For Ti2PtMoSi4 (Pm), the pressure was sought at which the volume per atom equalled 14.00 Å³ to within 0.06 Å³. The runs used PBEsol in the unnamed code. Calculations could be carried out only at 0, 4, 8 and 16 GPa.

A first calculation was made at 0 GPa. The result was 14.63 Å³. At this point the result was too high. It is known that pressure lowers the volume per atom. The search therefore moved to 4 GPa, which gave 14.28 Å³.

Following a straight line through the last two points, the target was expected at about 7.2 GPa. The next run, at 8 GPa, gave 13.98 Å³. The tolerance was met at this point, and the search ended.